Finding a crystal with a given effective electron mass among crystals of four elements

Goal: one of 14 crystals of four elements with an effective electron mass of 2.35 mₑ, within 0.04 mₑ. Candidates are calculated singly with PBEsol in GPAW 26.7.0. For each candidate, the minimum direct gap from earlier calculations is:

| candidate | minimum direct gap (eV) |
|---|---|
| YScIn2N4 (Cm) | 1.321 |
| Rb2GaInSe4 (I-42m) | 1.925 |
| LaScTa2O8 (P2) | 3.983 |
| LuMgNO (P4/mmm) | 0.750 |
| CaPbC2O6 (R-3) | 4.170 |
| BaSr2Zr3O9 (P-3m1) | 3.473 |
| Mg2AlTlI8 (Cmmm) | 0.981 |
| AlAgSeS (Cc) | 1.402 |
| HfGe2SnO6 (P4/m) | 1.834 |
| K2LuCuI6 (Fm-3m) | 1.711 |
| LaScAl2O6 (P4/mmm) | 2.193 |
| Na2VBiO6 (R3) | 1.198 |
| Sr2ZrHfO6 (P4mm) | 3.706 |
| Ba2SrZr3O9 (Cmmm) | 3.389 |

In earlier results for crystals of four elements, the effective electron mass was mostly larger when the minimum direct gap was larger. This guides the search. The first candidate is LuMgNO, with an effective electron mass of 0.17 mₑ. Since this falls short, the next candidate should have a larger minimum direct gap. I choose LaScTa2O8, at 3.983 eV, and get 2.33 mₑ. With this crystal the search is complete after two runs.